To find a crystal among 12 crystals of four elements whose minimum direct gap is 0.558 eV, within 0.100 eV, we run HSE06 calculations in VASP 6.6.1 for one candidate at a time. The crystal structures had been relaxed beforehand with PBEsol.

The mean atomic mass of each candidate is already known and is listed below.

```
candidate           mean atomic mass (u)
CuAgGeS3 (Cm)                      56.70
Cu3TeS3Cl (R3m)                    56.23
ZnCdAsI (R3m)                      94.90
ZnHg2SeS2 (I-4m2)                 101.61
CaSc2ZrO6 (P2_1/c)                 31.72
TiSnPb2O6 (Fm-3m)                  67.70
NaMgCuTe2 (P-4m2)                  73.21
Sr2HfTiO6 (Pmm2)                   49.76
Ba3ZrTi2O9 (P4mm)                  49.53
ScGaHgO4 (R3m)                     54.18
LaAl2BiO6 (R32)                    49.78
YAlGaN3 (P3m1)                     37.94
```

For crystals of four elements, a higher mean atomic mass mostly goes with a smaller minimum direct gap, as earlier results show. We use this to choose among the candidates. For YAlGaN3, the first candidate, the result is 2.913 eV. Since the result is too high, we move to NaMgCuTe2, whose mean atomic mass of 73.21 u is higher. Its result is 2.147 eV. This is too high, so we turn to a crystal with a higher mean atomic mass: ZnCdAsI, with 94.90 u. It gives 0.524 eV. This crystal is the one we were looking for, found after three runs.